# Which biaxial strain in the (0001) plane gives the density we want for MoSeS (P-6m2)

Goal: find the biaxial strain in the (0001) plane that brings the density of MoSeS (P-6m2) to 5.959 g/cm³, give or take 0.020 g/cm³. Method: PBE+D3(BJ), code: VASP 6.6.1. Only 0, +1, +2 and +3 % are available as settings for a run.

The first run, at +1 %, gives 6.111 g/cm³. Our last value was too high, and since stretching a crystal usually lowers its density, we know where to look next. The run at +3 % gives 5.917 g/cm³.

One run at +1 % and one at +3 % enclose the target, so we try +2 % between them. The result is 6.013 g/cm³. The search ends without a match. The target of 5.959 g/cm³ lies between the results for +2 % and +3 %, which are neighbouring settings, but neither result is within the tolerance. The closer one is +3 %, with 5.917 g/cm³. A straight line between the two results reaches the target at about +2.6 %.